The aim here is to find at which share of Si replaced by Bi the lattice parameter a of WSiC2 (P6_3mc) comes to 3.1000 Å, within 0.0030 Å. I answer this with LDA calculations in the unnamed code. Calculations can be carried out only at the following settings: 0, 5.56, 12.5 and 25 %.

I began at 5.56 % and obtained 3.0795 Å. The result is too low, but one point cannot show the direction of change, so I added a run at 0 %. This gave 3.0678 Å. A linear estimate from the last two runs places the target near 15.3 %. I therefore ran at 12.5 %, the closest setting available, and obtained 3.0984 Å. The result agrees with the target within the tolerance, and the search was complete after three runs.

The runs discussed so far are summarised below, in the order in which I made them.

| share replaced (%) | a (Å) |
|---|---|
| 5.56 | 3.0795 |
| 0 | 3.0678 |
| 12.5 | 3.0984 |